Using CP2K 2026.2 with LDA, we looked for the biaxial strain in the (0001) plane at which Mo2Se3S (P-3m1) attains a mean nearest-neighbour distance of 2.480 Å, accepting results within 0.001 Å. Runs are available at -1.5, -0.75, 0, +0.75 and +1.5 % and at no other settings.

The first run, at 0 %, gives 2.470 Å. The value so far is too low. Since stretching a crystal usually moves its atoms apart, the next run moved to +0.75 %, which gave 2.475 Å.

From a straight line through the last pair of results, the target should be reached near +1.50 %. The nearest setting available to us is +1.5 %, and it yields 2.480 Å. This meets the target of 2.480 Å within the tolerance, which concludes the search.